This search covers 15 crystals that contain mercury. It seeks a mean nearest-neighbour distance of 2.8950 Å (tolerance 0.0400 Å) and calculates it with r2SCAN in GPAW 26.7.0 for one candidate at a time. Each candidate's mean atomic mass is known beforehand, as listed below.

| candidate | structure | mean atomic mass (u) |
|---|---|---|
| HgSnTeSe | Pmm2 | 131.47 |
| HgPd | P4/mmm | 153.50 |
| TiCu2HgS4 | I-42m | 62.97 |
| ZnCd4HgTe6 | Pm | 123.43 |
| CdHgC2S6 | R-3 | 52.94 |
| SrHgO2 | R-3m | 80.05 |
| Hg2Pt | antifluorite | 198.75 |
| CuHg2Bi | Heusler | 168.43 |
| ZnHg2S3 | P3m1 | 93.79 |
| HgZnTe2 | P3m1 | 130.29 |
| K4HgP2 | R-3m | 59.85 |
| NaHg2Bi | Heusler | 158.29 |
| Hg4Te3Se | P-43m | 158.02 |
| GaAgHg2S4 | Pmn2_1 | 88.38 |
| Be5HgTe6 | Cm | 84.27 |

Earlier results show a pattern for crystals that contain mercury. Those with a higher mean atomic mass mostly also have a larger mean nearest-neighbour distance, which guides the next pick.

GaAgHg2S4 is run first and yields 2.3965 Å.

Too low, so next is HgPd, with its higher mean atomic mass (153.50 u). It comes out at 2.8692 Å.

This is the crystal that was sought, and the search ends.